The question in this section is which of 12 crystals that contain selenium has a mean nearest-neighbour distance of 2.4564 Å, to within 0.0300 Å. The mean nearest-neighbour distance was calculated one candidate at a time with r2SCAN+rVV10 in VASP.

For each candidate, the known mean atomic mass is shown in the table below.

| candidate | structure | mean atomic mass (u) |
|---|---|---|
| Ge4TeSeSO | Pm | 68.1 |
| SnPb2Se2S | Immm | 120.5 |
| TiTeSe | P-6m2 | 84.8 |
| TaWMo2Se8 | Cm | 99.0 |
| MoSe2 | R3m | 84.6 |
| MoSeS | R3m | 69.0 |
| Pb3Te2Se | P-3m1 | 159.3 |
| NiSe | P4_2/mmc | 68.8 |
| PtSnSe4 | C2/m | 104.9 |
| Sn2SeS3 | P3m1 | 68.8 |
| Hf2TiSe4S2 | P-3m1 | 87.2 |
| ZrHf3Te3Se5 | Pm | 117.0 |

Previous results indicate that, for crystals that contain selenium, those with a higher mean atomic mass tend to have a larger mean nearest-neighbour distance as well. I used this to select the candidates.

I began with PtSnSe4, which gives 2.5544 Å. The value is above the target, so the next candidate has a lower mean atomic mass. This is TaWMo2Se8 (99.0 u), which gives 2.5420 Å. Since the result is too high, I moved to Hf2TiSe4S2, whose mean atomic mass is lower at 87.2 u, and this gives 2.5894 Å. For Hf2TiSe4S2 the value went the wrong way, which shows that the mean atomic mass does not decide everything. The search carries on from here. Since the result is too high, I moved to MoSeS, whose mean atomic mass is lower at 69.0 u, and this gives 2.4485 Å. This is within the tolerance, so this crystal is the one that was being looked for.